## The biaxial strain in the (0001) plane that gives Si3Sn (P3m1) a chosen mean nearest-neighbour distance

At what biaxial strain in the (0001) plane does the mean nearest-neighbour distance of Si3Sn (P3m1) come to 2.4501 Å, within a tolerance of 0.0020 Å? Calculations with PBE in Quantum ESPRESSO 7.5 are used to find out. For this question the available runs cover -1.6, -0.8, 0, +0.8 and +1.6 % only.

At -1.6 %, the starting point, the calculation yields 2.4208 Å. Given that stretching a crystal usually moves its atoms apart, a result that is too low calls for a move toward 0 %. The run there gives 2.4368 Å. A straight line through the last two runs reaches the target at about +1.33 %. The nearest available setting is +1.6 %, which gives 2.4529 Å. The target lies between the results at 0 % and +1.6 %, so the next run is at +0.8 %, between the two, and gives 2.4449 Å. This search does not end in a match. The results for the neighbouring settings +0.8 % and +1.6 % lie on either side of the target of 2.4501 Å, each outside the tolerance. The nearer is +1.6 % at 2.4529 Å. By linear interpolation, the target corresponds to about +1.32 %.

The table that follows lists each of these runs in turn, in the order they were made.

| strain (%) | mean nearest-neighbour distance (Å) |
|---|---|
| -1.6 | 2.4208 |
| 0 | 2.4368 |
| 1.6 | 2.4529 |
| 0.8 | 2.4449 |